Here is how I searched 9 crystals that contain tantalum for a formation energy of -0.647 eV/atom, within 0.080 eV/atom. The runs used SevenNet-l3i5 in SevenNet, one candidate at a time.

Here is the mean nearest-neighbour distance of each candidate from earlier calculations.

<table>
<tr><th>candidate</th><th>mean nearest-neighbour distance (Å)</th></tr>
<tr><td>Ta2O5 (Pbam)</td><td>1.8722</td></tr>
<tr><td>TaNbAg2O6 (C2)</td><td>2.0087</td></tr>
<tr><td>TaNbC2 (Pmmn)</td><td>2.2348</td></tr>
<tr><td>TaPb2BiO6 (Pmm2)</td><td>2.0970</td></tr>
<tr><td>Ta2Al3Ir (P6_3/mmc)</td><td>2.6295</td></tr>
<tr><td>SrLi2TaNbO7 (Cmmm)</td><td>2.0543</td></tr>
<tr><td>Na3TaSb2O9 (P-3m1)</td><td>2.1416</td></tr>
<tr><td>TaGaO4 (P2/c)</td><td>1.9512</td></tr>
<tr><td>Hf2TaNb2C5 (R3m)</td><td>2.2636</td></tr>
</table>

Earlier results for crystals that contain tantalum show that those with a larger mean nearest-neighbour distance mostly have a higher formation energy. I used that to pick the next candidate.

Hf2TaNb2C5 came first, with a result of -0.773 eV/atom. Too low. Next was Ta2Al3Ir, with a larger mean nearest-neighbour distance of 2.6295 Å. The result was -0.605 eV/atom. Ta2Al3Ir comes out at -0.605 eV/atom, which meets the target. That took two runs.